WMoO6 (single layer): setting the band gap by biaxial strain in its plane

The question is which biaxial strain in its plane brings the band gap of WMoO6 (single layer) to 2.979 eV, within 0.020 eV. Calculations with HSE06@PBE in GPAW 26.7.0 answer it. These calculations start from structures relaxed with PBE. The set of possible settings is limited to -0.8, 0, +0.8 and +1.6 %.

The search starts at +1.6 %. The result is 3.122 eV. The first setting lay at the edge of the range. The resulting value was too high. The search could only continue in one direction. It continued with +0.8 %. The value there is 2.990 eV. The value falls inside the tolerance. The search took two runs in all.